At what isotropic strain does HfO2 (fluorite) reach a pressure of -6.8 GPa, within 2.0 GPa? Calculations with r2SCAN in the unnamed code can answer that, as follows. Only the following settings can be run: -1.98, -1.78, -1.37, -0.69, +0.81, +2.45 and +5.35 %.

At +5.35 % the result is -30.5 GPa.

Here it helps to recall that compressing the lattice raises the pressure. The value is currently too low, so the next run uses -0.69 % and gives 5.9 GPa.

A straight line through the last two runs reaches the target at about +1.42 %. The nearest available setting is +0.81 %, which gives -6.2 GPa.

This result is close enough to -6.8 GPa, and the search ends after three runs.